**Screening crystals that contain sodium for a given minimum direct gap**

Among 13 crystals that contain sodium, we look for one whose minimum direct gap is 9.162 eV, to within 0.300 eV. Each candidate is calculated separately with HSE06@PBE, using GPAW. The crystal structures were not relaxed with the same method. That step had already been done with r2SCAN.

Below, the candidates are listed with their mean atomic mass, which we know beforehand.

<table>
<tr><th>candidate</th><th>structure</th><th>mean atomic mass (u)</th></tr>
<tr><td>Na2AgI3</td><td>P-3m1</td><td>89.1</td></tr>
<tr><td>Cs3NaH4</td><td>Pmmm</td><td>53.2</td></tr>
<tr><td>Rb2NaAlF6</td><td>Fm-3m</td><td>33.5</td></tr>
<tr><td>NaLiY2Te4</td><td>Cm</td><td>89.8</td></tr>
<tr><td>Cs2NaAlF6</td><td>Fm-3m</td><td>43.0</td></tr>
<tr><td>Na2TaNbO6</td><td>C2</td><td>41.6</td></tr>
<tr><td>NaTaO3</td><td>Pnma</td><td>50.4</td></tr>
<tr><td>NaYS2</td><td>R-3m</td><td>44.0</td></tr>
<tr><td>NaMgSb</td><td>P4/nmm</td><td>56.4</td></tr>
<tr><td>NaAuBr2</td><td>R-3m</td><td>94.9</td></tr>
<tr><td>NaCaBr3</td><td>cubic perovskite</td><td>60.6</td></tr>
<tr><td>NaPF6</td><td>Fm-3m</td><td>21.0</td></tr>
<tr><td>NaSrIn3P4</td><td>P-43m</td><td>64.3</td></tr>
</table>

To choose among the candidates, we use a trend seen in earlier results for crystals that contain sodium: those with a higher mean atomic mass mostly show a smaller minimum direct gap.

1. Our starting candidate is NaYS2. Its minimum direct gap turns out to be 4.262 eV.
2. This is too low, so we turn to a crystal with a lower mean atomic mass: NaPF6, whose mean atomic mass is 21.0 u. It gives 9.814 eV.
3. We are above the target, and a crystal with a higher mean atomic mass comes next: Rb2NaAlF6, at 33.5 u. Its result is 9.489 eV.
4. The last two results give a linear estimate. The target should lie at a mean atomic mass of about 46.1 u. Among those left, Cs2NaAlF6 is closest at 43.0 u. It yields 9.328 eV.

With this, the target of 9.162 eV is met, and the search among the crystals ends.